Among 12 crystals that contain oxygen, we look for a volume per atom of 17.45 Å³, within 0.30 Å³. Calculations with MACE-MPA-0 in MACE 0.3.16 test the candidates one after another. The table lists the known mean atomic mass of each candidate:

```
candidate    structure  mean atomic mass (u)
HfCdO3          I4/mcm                  67.8
Sr2ZrHfS2O4       I4/m                  57.3
La2ZnSnO6       P4/mmm                  55.8
Ce2ZrO6          P-3m1                  51.9
Sn2As2O7        P2_1/c                  45.4
Pb2BiAsO6       P4/mmm                  79.4
Li3AsO4         Pmn2_1                  20.0
MgSc2ZrO6       P2_1/c                  30.1
SrZrO3            Pnma                  45.4
La2O3           P6/mmm                  65.2
Ba2ZrO4         I4/mmm                  61.4
Al2TeO6       P4_2/mnm                  30.8
```

For crystals that contain oxygen, earlier results help. When the mean atomic mass is higher, the volume per atom is mostly larger as well. The choice follows this trend.

Candidate one is Sr2ZrHfS2O4. Its calculated volume per atom is 17.08 Å³. Below target, so the search turns to a higher mean atomic mass. Ba2ZrO4 has 61.4 u and gives 17.60 Å³. The result matches 17.45 Å³ within the tolerance. The search among the crystals stops here.